Sought here is the pressure at which TiAl3 (I4/mmm) attains a density of 3.597 g/cm³, within 0.020 g/cm³, as calculated with PET-OMat-S in UPET. At present, runs can be set up at 0, 3, 6 and 9 GPa only.

At 6 GPa, the first run gives 3.556 g/cm³.

Because pressure raises the density, a value that is too low calls for a move toward 9 GPa. The run there gives 3.635 g/cm³.

Although 3.597 g/cm³ lies between the results for 6 GPa and 9 GPa, two neighbouring settings, neither is within the tolerance, and the search stops without a match. The nearer is 9 GPa, giving 3.635 g/cm³. Linear interpolation between them reaches the target at about 7.6 GPa.